Search among 10 crystals that contain vanadium for a formation energy of -0.35 eV/atom, within 0.03 eV/atom. Each candidate is calculated separately with PBE, using CP2K. The following table lists the mean atomic mass of the candidates, which is known beforehand.

```
candidate	structure	mean atomic mass (u)
HfTaVC3	P3m1	74
VMnAs2	P-3m1	64
TaVSi2	Immm	72
Ti3VSi3Ge	Pm	44
TaVH	Cm	78
TiNbV2S8	Cmm2	42
TaVMoC3	P3m1	61
ScVSbP	P6_3mc	62
Y2VAlO7	Cm	33
V3GeS4O	P-6m2	41
```

Earlier results for crystals that contain vanadium show that those with a higher mean atomic mass mostly have a higher formation energy. This guides the choice of the next candidate.

We start with TiNbV2S8. The result is -0.96 eV/atom. Since the value is below the target, we move to a higher mean atomic mass and take TaVMoC3, whose mean atomic mass is 61 u. The result is -0.36 eV/atom. This crystal meets the target -0.35 eV/atom within the tolerance, so it is the one sought. The search ends after two runs.